Question: at which biaxial strain in its plane does the film height of MoSe2 (single layer) reach 3.84 Å, within 0.01 Å? Calculations with GFN1-xTB in tblite 0.8.0 answer it. Runs are possible only at -1.5, 0, +1.5 and +3 %.

We start at 0 % and get 3.82 Å. The result falls short of the target. With one run the direction is unknown, so the next run uses -1.5 %, which gives 3.84 Å. The result is close enough to the target of 3.84 Å. The search stops here.